At which biaxial strain in the (100) plane does the volume per atom of VInN2Cl2 (Cm) come to 18.436 Å³, to within 0.040 Å³? Calculations with PET-MAD-S 1.6+D3(BJ) in UPET are used to answer this. Calculations are available only at the following settings: -3, -2, -1 and 0 %.

The initial setting is 0 %, and the corresponding result is 18.951 Å³. So far the result is too high. It is known that stretching a crystal usually gives it more volume. The search therefore moves to −2 %, which yields 18.431 Å³. This lies within the tolerance around the target of 18.436 Å³, and the search ends after two runs.